Finding the share of Cd replaced by Mg that gives CdSe (zinc blende) a wanted effective electron mass

The task in this entry is to find the share of Cd replaced by Mg at which the effective electron mass of CdSe (zinc blende) comes to 0.164 mₑ, with a tolerance of 0.007 mₑ. I use PBEsol in the unnamed plane-wave code. The available settings are limited to 0, 25, 50, 75 and 100 %. No other settings can be run.

I start at 25 % and obtain 0.095 mₑ. Too low. To find the direction I need a second point, and at 75 % I obtain 0.161 mₑ. With this value inside the tolerance, the search is complete after two runs.